Calculations with PBEsol in VASP, one candidate at a time, are used to find which of 8 crystals that contain sulfur has a maximum zone-centre phonon frequency without LO shift of 531 cm⁻¹, allowing 10 cm⁻¹.

Previous calculations supply the starting point here, namely the mean nearest-neighbour distance of each candidate:

| candidate | mean nearest-neighbour distance (Å) |
|---|---|
| BaLi2S2 (P-3m1) | 2.5572 |
| Mg2Zn3Se2S3 (R3m) | 2.3788 |
| Zn3Cd2TeS4 (R3m) | 2.4023 |
| Zn5TeSe2S2 (Imm2) | 2.3859 |
| BeCuS2 (P-4m2) | 2.1246 |
| Cs2CdS2O6 (R-3m) | 1.8982 |
| GaPSe2S2 (C2) | 2.1538 |
| LiSiBS4 (I-4) | 2.0263 |

Earlier results for crystals that contain sulfur offer a useful guide: among them, a larger mean nearest-neighbour distance mostly goes with a lower maximum zone-centre phonon frequency without LO shift. That pattern shapes the choice of which candidate to try. The search starts with Mg2Zn3Se2S3, which gives 361 cm⁻¹. That is too low, so the next candidate should have a smaller mean nearest-neighbour distance: BeCuS2, with 2.1246 Å. It gives 577 cm⁻¹. Joining the last two results with a straight line points to a mean nearest-neighbour distance of about 2.1787 Å. Among those still untried, GaPSe2S2 (2.1538 Å) is nearest, and its result is 524 cm⁻¹. With that, the target of 531 cm⁻¹ is met within the tolerance, and the search has found its crystal after three runs.